### Finding the biaxial strain in the (100) plane that gives MgPb2SeS2 (Imm2) a chosen density

I tried to determine the biaxial strain in the (100) plane at which MgPb2SeS2 (Imm2) reaches a density of 6.32 g/cm³, allowing a deviation of 0.01 g/cm³. All runs were done with PBE in GPAW. Only 0, +0.5, +1 and +1.5 % could be used as settings in my runs.

For a starting point I chose 0 %. This gave 6.40 g/cm³. The value so far was too high. Since stretching a crystal usually lowers its density, I moved to +0.5 %, which gave 6.36 g/cm³. From a linear estimate based on the last two runs, the target should be at about +1.00 %. I ran the closest available setting, +1 %, and got 6.32 g/cm³. The result is within the tolerance, which ended the search after three runs.